The aim is to find which of 10 crystals that contain lanthanum has a volume per atom of 20.643 Å³, within 0.400 Å³. The volume per atom is calculated for one candidate at a time with LDA in VASP.

The mean atomic mass is already known for each candidate and is listed in the table below.

\begin{tabular}{lrr}
\hline
candidate & structure & mean atomic mass (u) \\
\hline
La2AlGaO6 & P4/mmm & 47.1 \\
La2AlGaAg4 & R-3m & 100.8 \\
La2AlBiO6 & Fm-3m & 61.0 \\
LaAlO3 & P3m1 & 42.8 \\
LaTaO4 & P-4m2 & 64.0 \\
LaScTiAlO6 & R3 & 35.5 \\
Sr2LaNbO6 & Amm2 & 50.3 \\
LaTiO3 & Pnma & 47.0 \\
La3ScO6 & Cm & 55.8 \\
LaYSe2 & P4/mmm & 96.4 \\
\hline
\end{tabular}

The choice was guided by earlier results for crystals that contain lanthanum, among which those with a higher mean atomic mass mostly also have a larger volume per atom.

La3ScO6 is calculated first, with a result of 14.744 Å³. This is too low, so a crystal with a higher mean atomic mass is next: La2AlGaAg4, whose mean atomic mass is 100.8 u. It gives 20.616 Å³. This crystal meets the target within the tolerance, which ended the search after two runs.